Here we have 11 films that contain copper, and we want the one whose electron affinity is 4.405 eV, within 0.040 eV. We'll compute electron affinity candidate by candidate with PBEsol in GPAW.

The table below collects the band gap of the candidates, as found in earlier calculations.

```
candidate            crystal structure                    film  band gap (eV)
LuCuIN(11-20)                     P3m1                   7.4 Å           1.40
InCuO2(11-20)                     R-3m                   6.6 Å           0.37
CuAgSnSe3(010)                      Cm                   4.1 Å           0.60
CuInS2(110)                      I-42d                   7.8 Å           0.72
CuBS2(110)                       I-42d                   7.0 Å           1.41
GaCuTe2(110)                     I-42d                   6.4 Å           0.22
CuCl(10-10)                   wurtzite                  12.9 Å           1.12
CdCu2GeSe4(100)                  I-42m                  14.3 Å           0.64
Mg5Zn3Cu2O10(11-20)                  –  8 Å, Cu at the surface           0.24
CuAsS(010)                        Pnma                   5.6 Å           0.88
YCuTe2(11-20)                     P3m1                   8.6 Å           1.08
```

So to pick the next candidate, we lean on what earlier results show for films that contain copper: those with a larger band gap mostly have a smaller electron affinity.

1. We begin with CuCl(10-10) and get an electron affinity of 4.253 eV.
2. This is too low. A crystal with a smaller band gap is next. This is CuAsS(010), with a band gap of 0.88 eV. It gives 4.077 eV.
3. So CuAsS(010) took us further from the target, even though band gap said otherwise. Band gap is only a rough guide, and the search continues. Since the result is below the target, we pick CdCu2GeSe4(100) with its smaller band gap of 0.64 eV. That gives 4.976 eV.
4. A linear estimate from the last two runs points to a band gap of around 0.79 eV. So next is CuInS2(110), at 0.72 eV, and the result is 4.421 eV.

That's within the tolerance of the target, so we have found our crystal.